### The effective hole mass of crystals of four elements and a search for a target value

The task is to find which of 15 crystals of four elements comes to an effective hole mass of 0.54 mₑ, allowing 0.06 mₑ. The candidates are calculated with LDA in SIESTA, one at a time. The crystal structures used here had been relaxed beforehand with a different method, PBEsol. Earlier calculations give the band gap for every candidate, as shown in the following table.

| candidate | band gap (eV) |
|---|---|
| ZrSnPb2O6 (P4mm) | 2.22 |
| AlInC3N6 (R3c) | 2.26 |
| Y2TaNbO8 (P1) | 2.63 |
| Li2CdSiSe4 (I-4) | 2.35 |
| BaSr3Sn2O8 (Cm) | 2.67 |
| Li4TaNb3O12 (R3) | 3.34 |
| Sn4TeSe4S3 (P3m1) | 0.44 |
| YScInN3 (Imm2) | 1.06 |
| CsNbWO6 (Imma) | 2.67 |
| NbVAg2O6 (Fm-3m) | 0.30 |
| SrZrAl2O6 (P4/mmm) | 1.69 |
| Ti2Pt2SiGe (R3m) | 0.87 |
| ScAlInN3 (I4mm) | 0.74 |
| Sr2YInSe5 (Cmc2_1) | 1.20 |
| ZnSnBi2O6 (R3) | 2.98 |

For crystals of four elements, previous calculations suggest that a larger band gap usually goes together with a larger effective hole mass. The search made use of this trend. The first calculation is for AlInC3N6 and gives 1.66 mₑ. The result lies above the target, so Sr2YInSe5 is tried next, as its band gap is smaller (1.20 eV). It gives 0.51 mₑ. This matches the target of 0.54 mₑ within the tolerance, so the search among the crystals ends here.